Search among crystals that contain tin for a crystal with a prescribed mean nearest-neighbour distance

To find a crystal among 12 crystals that contain tin with a mean nearest-neighbour distance of 2.2494 Å (within 0.0300 Å), candidates were calculated one after another at the r2SCAN level using VASP 6.6.1. The table below gives the known mean atomic mass for all candidates.

\begin{tabular}{lr}
\hline
candidate & mean atomic mass (u) \\
\hline
Sr2Zr3SnO9 (P4/mmm) & 47 \\
InCu6Sn (P4/mmm) & 77 \\
Si3Sn5 (Cm) & 85 \\
Ge2SnSe3 (Cm) & 83 \\
ZrSiGe4Sn2 (Pm) & 81 \\
SiSn2C (P-4m2) & 69 \\
LaSn2O6 (I-42m) & 52 \\
Si3Ge2Sn2PbC4 (P1) & 60 \\
YNb5VSn6 (Cmm2) & 101 \\
Si2SnPbC2 (Imm2) & 68 \\
InCuSnBi (P3m1) & 127 \\
Zr3TiPd4Sn4 (P-43m) & 102 \\
\hline
\end{tabular}

The choice among the candidates is guided by earlier results for crystals that contain tin, in which a higher mean atomic mass mostly came with a larger mean nearest-neighbour distance. The search starts with Si3Sn5, which yields a mean nearest-neighbour distance of 2.6317 Å. With the result above the target, we turned to LaSn2O6, whose mean atomic mass of 52 u is lower, and found 2.0881 Å. On a linear estimate from the two most recent results, the target corresponds to a mean atomic mass near 62 u. The closest remaining candidate is Si3Ge2Sn2PbC4, at 60 u. Its result is 2.0625 Å. Contrary to the rule of thumb, the result for Si3Ge2Sn2PbC4 moved away from the target, which shows that the mean atomic mass alone does not determine the outcome. Since the result falls short of the target, we moved to a higher mean atomic mass and calculated InCu6Sn (77 u), obtaining 2.6970 Å. On a linear estimate, the target should be met at a mean atomic mass near 65 u. Si2SnPbC2, with a mean atomic mass of 68 u, is the nearest of the remaining crystals and gives 2.2390 Å. With this result, the search has found the crystal it was looking for, after five runs.